### Adjusting biaxial strain in the (0001) plane to reach a target volume per atom for Ti2SnC (P6_3/mmc)

The aim is to find the biaxial strain in the (0001) plane at which the volume per atom of Ti2SnC (P6_3/mmc) reaches 14.60 Å³, within 0.03 Å³. This is determined with PBEsol calculations in GPAW. Runs are available at -0.8, 0, +0.8 and +1.6 % and at no intermediate or further settings.

A first run at 0 % results in 14.54 Å³.

The result so far is too low. Since stretching a crystal usually gives it more volume, the next run used +1.6 %, which gave 14.87 Å³.

The next setting, +0.8 %, lies between 0 % and +1.6 %, where the results are on either side of the target. It gives 14.70 Å³.

Neither 0 % nor +0.8 % gives a result within the tolerance, although 14.60 Å³ lies between the two, and no setting lies between them. Of the two, 0 % is closer, with 14.54 Å³. A linear estimate puts the target at about +0.30 %.

The following table gives every run described above, in the order performed.

| strain (%) | volume per atom (Å³) |
|---|---|
| 0 | 14.54 |
| 1.6 | 14.87 |
| 0.8 | 14.70 |